The question was at which thickness of a film with (11-20) faces the mean nearest-neighbour distance of MgIn2N2 (R-3m) reaches 2.1511 Å, within 0.0020 Å. We answered it with SevenNet-l3i5 calculations in SevenNet. The possible settings were 5, 6.7, 8.3 and 10 Å, and runs were restricted to these.

The first run, at 5 Å, gave 2.1221 Å. After the first run at the end of the range gave too low a value, the only settings left were on one side of it. We ran 8.3 Å next. The result was 2.1597 Å. The results at 5 Å and 8.3 Å bracketed the target. A run at 6.7 Å, in between, gave 2.1509 Å. The value was within the tolerance, so we stopped after three runs.